**Searching crystals that contain antimony for a wanted density**

Goal: a density of 8.067 g/cm³, within 0.200 g/cm³, among 10 crystals that contain antimony. The density comes from WC calculations in SIESTA 5.4.2, one candidate at a time.

For all candidates the mean atomic mass is known in advance:

```
candidate          mean atomic mass (u)
K4ZnSb2 (C222_1)                   66.5
ZnAlSbTe (R3m)                     85.4
Mg3SbAsP4 (P-43m)                  43.7
MoSb2 (Pnnm)                      113.2
GeSb2Se4 (I-4m2)                   90.3
GaInSbP (Cm)                       84.3
AlSb (Pa-3)                        74.4
Ni2PdSb4 (C2/m)                   101.5
Ga2In2SbAsP2 (Cm)                  78.5
MgIn2Sb (Cm)                       93.9
```

For crystals that contain antimony, those whose mean atomic mass is higher have mostly had a density that is higher as well, according to earlier results. That guides which candidate comes next.

First candidate: Mg3SbAsP4, with a density of 2.996 g/cm³. Too low, so I pick MgIn2Sb, whose mean atomic mass is higher at 93.9 u. Its result is 5.993 g/cm³. Below target. The next choice is MoSb2, with a higher mean atomic mass of 113.2 u, giving 7.999 g/cm³. The search is complete after three runs, since this crystal is the one that was looked for.